We search for the biaxial strain in the (10-10) plane that brings the in-plane stress of VWS4 (P-6m2) to -5.33 GPa within 0.40 GPa, using PBE+D3(BJ) in the unnamed plane-wave code. The available runs cover -3, -1.5, +1.5 and +3 % and no settings in between.

At +1.5 %, the first run yields 1.96 GPa. The current result is too high, and more stretching needs more tensile stress. The search therefore tries -1.5 % next and obtains -2.40 GPa.

A linear estimate from the last two results points to roughly -3.5 %, so the next run goes to -3 %, the closest available setting, and returns -5.30 GPa. The result lies within the tolerance, which ends the search after three runs.